Among 10 crystals that contain silicon, a crystal with a formation energy of -0.5870 eV/atom, within 0.1000 eV/atom, was sought. Candidates were calculated one after another using PBEsol in VASP. Earlier calculations had already given volume per atom for every candidate. These values are listed below.

```json
[
  {"candidate": "Si3Ge3C2 (P3m1)", "volume per atom (Å³)": 15.074},
  {"candidate": "Zr2SiN4 (R3m)", "volume per atom (Å³)": 11.628},
  {"candidate": "ZrIrMo2Si4 (Pm)", "volume per atom (Å³)": 14.660},
  {"candidate": "Si4Sn5C7 (P3m1)", "volume per atom (Å³)": 14.647},
  {"candidate": "ZrNi6Si3Ge3 (P-6m2)", "volume per atom (Å³)": 12.608},
  {"candidate": "ZrHf2Si3N8 (P1)", "volume per atom (Å³)": 11.530},
  {"candidate": "La2Si2O7 (P2_1/m)", "volume per atom (Å³)": 14.614},
  {"candidate": "BaCaSi4 (P2/m)", "volume per atom (Å³)": 22.991},
  {"candidate": "ZrHf2SiO8 (I-4m2)", "volume per atom (Å³)": 11.919},
  {"candidate": "NaSi2 (P4_132)", "volume per atom (Å³)": 21.497}
]
```

The choice was guided by earlier results for crystals that contain silicon: in most of them, a larger volume per atom came with a higher formation energy. Starting with Si4Sn5C7, the result was 0.8372 eV/atom. The result was above the target, so the next candidate had a smaller volume per atom. This was ZrHf2Si3N8 (11.530 Å³), which gave -1.2834 eV/atom. The last two results, joined by a straight line, suggested a volume per atom of about 12.554 Å³. The next run was therefore for ZrNi6Si3Ge3, at 12.608 Å³, and gave -0.5246 eV/atom. This crystal was accepted as the one sought, which ended the search.